Goal: find the pressure at which Si3Ge (P-4m2) has a maximum zone-centre phonon frequency without LO shift of 522 cm⁻¹ (±2 cm⁻¹). All runs used PBEsol in GPAW. Runs are only available at 0, 1.5, 3 and 6 GPa.

A first run at 0 GPa gives 487 cm⁻¹. 1.5 GPa comes next, because the first run sat at the limit of the settings and fell short, leaving only one side. It gives 496 cm⁻¹.

The last two runs, joined by a straight line, put the target near 5.8 GPa. The closest available, 6 GPa, gives 522 cm⁻¹. That is within the tolerance, so the search stops here.

For reference, here are all the runs in the order they were made.

```
pressure (GPa)  max. phonon at Γ, no LO shift (cm⁻¹)
0                                                487
1.5                                              496
6                                                522
```